**Adjusting strain along [001] under uniaxial stress to reach a chosen mean nearest-neighbour distance in ScNbO4 (P2/c)**

Target: a mean nearest-neighbour distance of 1.9393 Å for ScNbO4 (P2/c), within 0.0006 Å. To get there, the strain along [001] under uniaxial stress is changed and each run is calculated in the unnamed plane-wave code with r2SCAN+SOC. The available settings are -2, -1, 0, +1 and +2 %, and no others can be run.

At 0 % the result is 1.9424 Å. So far the value is too high. Known from physics: stretching a crystal usually moves its atoms apart. Next run uses -1 % and gives 1.9395 Å. This meets the target of 1.9393 Å. Search ends.